This search covers 11 crystals of three elements. We seek a minimum direct gap of 1.7 eV within 0.1 eV. Each candidate is calculated in turn with HSE06@PBE in GPAW. Structural relaxation was done separately, with PBEsol. Below, each candidate appears with its known mean atomic mass.

```
candidate                  mean atomic mass (u)
Na3BS3 (C2/c)                             25.14
Ca2TeSe (R3m)                             71.68
Ag2SiF6 (Fm-3m)                           39.76
BaMoSe4 (I4_1/a)                          91.53
PbZrO3 (Amm2)                             69.28
Cd3HgS4 (Pm)                              83.26
Ge2TeSe (R-3m)                            87.96
Zn2SiO4 (I-42d)                           31.83
Cs3Sb2Cl9 (P321)                          68.66
NaIF2 (R-3m)                              46.97
LiZnF3 (cubic perovskite)                 25.86
```

In earlier results for crystals of three elements, a smaller minimum direct gap mostly comes with a higher mean atomic mass. Candidates are chosen with this in mind.

We start with Ge2TeSe. It gives 0.5 eV. Since this is too low, a crystal with a lower mean atomic mass is taken next: PbZrO3, with a mean atomic mass of 69.28 u, which gives 3.9 eV. Linear estimate: a mean atomic mass of about 81.37 u. Nearest remaining candidate: Cd3HgS4, at 83.26 u. Result: 1.7 eV. The tolerance is met. The search is complete after three runs.